At which biaxial strain in the (001) plane does the mean nearest-neighbour distance of TiH (P4_2/mmc) come to 1.858 Å, within 0.001 Å? The following runs with r2SCAN in VASP 6.6.1 settle this. Calculations are available only at the following settings: -2.4, -1.2, 0, +1.2 and +2.4 %.

A first run at 0 % yields 1.865 Å. The next run uses -1.2 %. It was chosen because the value so far is too high and because stretching a crystal usually moves its atoms apart. The result is 1.858 Å. Since this is close enough to 1.858 Å, within the tolerance, no further runs are needed. The search took two runs in total.